Search among crystals that contain arsenic for a target density

This memo sets out a search among 14 crystals that contain arsenic for a density of 12.46 g/cm³ within 0.10 g/cm³, calculating one candidate at a time with SevenNet-0+D3(BJ) in SevenNet 0.13.0.

The following table gives the known mean atomic mass for every candidate.

| candidate | mean atomic mass (u) |
|---|---|
| Sc2AsPO8 (I-4m2) | 27.0 |
| AlIn2AsN2 (Cm) | 59.9 |
| AlInAs2 (P-4m2) | 72.9 |
| SbAsI6 (R3) | 119.8 |
| InAs (wurtzite) | 94.9 |
| AlGa4As4P (R3m) | 63.7 |
| TaAs (I4_1md) | 127.9 |
| AlGa3Sb2As2 (P3m1) | 78.7 |
| GaInAsP (P3m1) | 72.6 |
| CdGeAs2 (I-42d) | 83.7 |
| Si3Ge3As2P4 (Cm) | 48.0 |
| Ga2In2SbAs3 (R3m) | 89.5 |
| AsF5 (I4/m) | 28.3 |
| AlHgAsSe (R3m) | 95.4 |

In crystals that contain arsenic, earlier calculations show the density tending to be higher when the mean atomic mass is higher. Candidates are chosen with this in mind.

The first candidate is SbAsI6, with a density of 5.06 g/cm³. Next comes TaAs, chosen for its higher mean atomic mass of 127.9 u because the last result was too low, and it yields 12.46 g/cm³. That identifies the crystal sought. The search is complete after two runs.